This search targets a birefringence of -0.3803, within 0.0050, for BiBrO (P4/nmm). The variable is the share of Br replaced by Cl, and PBE+D3(BJ) calculations in VASP supply each value. We restrict the runs to 0, 25, 75 and 100 %, and no intermediate settings are computed.

The first run, at 75 %, gives -0.3027. We need a second point to find the direction, as the result is too high. At 100 %, the calculation yields -0.2759. A linear estimate places the target at about 3 %. Taking the nearest available setting, 0 %, we obtain -0.3819. With this result inside the tolerance, the search concludes.